Searching crystals that contain silicon for a target mean nearest-neighbour distance

We are looking for a crystal among 8 crystals that contain silicon whose mean nearest-neighbour distance is 2.5016 Å, give or take 0.0300 Å. Each candidate is calculated separately with SevenNet-l3i5 in SevenNet 0.13.0. The following table gives the known mean atomic mass for each candidate.

```
candidate	structure	mean atomic mass (u)
Si3C	Cm	24.07
ZrV3Si2Ge2	Pm	55.69
TiSi2	Fddd	34.68
SiSn	wurtzite	73.40
ZnSiN2	Pna2_1	30.37
ZrTi3Si4	Pmc2_1	43.40
Si3Ge2C	P3m1	40.25
ZnSiN2	R3m	30.37
```

For crystals that contain silicon, earlier results suggest that the mean atomic mass and the mean nearest-neighbour distance rise together: a higher mean atomic mass mostly means a larger mean nearest-neighbour distance. The choice of candidate follows this rule.

For Si3C, the first crystal we try, the result is 1.9712 Å.

The value is below the target, so we go to a higher mean atomic mass. ZrTi3Si4, with 43.40 u, gives 2.5217 Å.

This is the crystal we were looking for, so the search stops here.